The aim is the strain along [100] under uniaxial stress at which ReW2O9 (Cmmm) has a volume per atom of 13.969 Å³, within 0.007 Å³. Runs with PBE in VASP are used to find it. The available settings are limited to -0.75, 0, +0.75 and +1.5 %.

At +1.5 %, the first result is 14.015 Å³. It is known that stretching a crystal usually gives it more volume. The value so far being too high, +0.75 % was chosen next and gave 13.983 Å³. The direction was correct, the step too short. A run at 0 % gives 13.950 Å³. Settings 0 % and +0.75 % are next to each other and their results enclose the target of 13.969 Å³. Neither is close enough. The closer of the two is +0.75 %, at 13.983 Å³. On a straight line between them, the target lies near +0.43 %.